### Search among crystals of space group P3m1 for a target elastic constant C12

The aim was to find which of 14 crystals of space group P3m1 had an elastic constant C12 of 151 GPa, within 5 GPa. The elastic constant C12 was calculated for one candidate at a time with MACE-MPA-0+D3(BJ) in MACE.

Values of the mean nearest-neighbour distance were available from earlier calculations for all candidates. They are collected in the table below.

| candidate | mean nearest-neighbour distance (Å) |
|---|---|
| Mg2Zn4Te3Se3 | 2.5398 |
| GaIn3Te4 | 2.7447 |
| GaTlS2 | 2.4849 |
| ScGaIn2Sb4 | 2.7596 |
| MgGeN2 | 1.8835 |
| La5LuO9 | 2.3693 |
| Al2SeS | 2.3791 |
| In6SbAs2P3 | 2.5921 |
| SiSeS | 2.3569 |
| GaIn3Te2SeS | 2.6624 |
| SnSeS | 2.6290 |
| GeSeS | 2.4667 |
| AlBN2 | 1.6294 |
| Si7SnC8 | 1.9002 |

The choice of the next candidate was guided by earlier results for crystals of space group P3m1: in these, a larger mean nearest-neighbour distance was mostly found together with a lower elastic constant C12. The search began with SnSeS, whose elastic constant C12 came out as 38 GPa. Being too low, this pointed to a crystal with a smaller mean nearest-neighbour distance. The choice was Si7SnC8, with 1.9002 Å, and it gave 130 GPa. The straight line through the two latest results met the target at a mean nearest-neighbour distance of about 1.7338 Å, and AlBN2, at 1.6294 Å, was the nearest candidate left. It gave 149 GPa. This crystal satisfied the target within the tolerance, and no further candidates were checked.